Among 11 crystals of space group Cm, which one reaches a minimum direct gap of 1.0 eV, within 0.1 eV? Calculations with r2SCAN in VASP go through them one at a time.

The table below shows each candidate's formation energy, as found in earlier calculations.

```json
[
  {"candidate": "Mg3Al2SnO8", "formation energy (eV/atom)": -2.883},
  {"candidate": "Cd5PbS6", "formation energy (eV/atom)": -0.717},
  {"candidate": "Sc2GaInN4", "formation energy (eV/atom)": -1.085},
  {"candidate": "Sc2HfGeO7", "formation energy (eV/atom)": -3.278},
  {"candidate": "CaZrO3", "formation energy (eV/atom)": -3.527},
  {"candidate": "Y3Sc2In3N8", "formation energy (eV/atom)": -1.264},
  {"candidate": "In4Te5S", "formation energy (eV/atom)": -0.479},
  {"candidate": "MgZn3O4", "formation energy (eV/atom)": -1.981},
  {"candidate": "Sc3Al3Ga2N8", "formation energy (eV/atom)": -1.354},
  {"candidate": "Al4Ga3InN8", "formation energy (eV/atom)": -1.071},
  {"candidate": "Al3Ga3SbAs5", "formation energy (eV/atom)": -0.468}
]
```

Among crystals of space group Cm, a higher formation energy has mostly gone with a smaller minimum direct gap in earlier results. That is used here to pick candidates. Candidate one is Cd5PbS6, and it gives 2.0 eV. The result is above the target. Moving to a higher formation energy, we try Al3Ga3SbAs5 (-0.468 eV/atom), which gives 0.9 eV. This crystal fits the target, and the search ends here.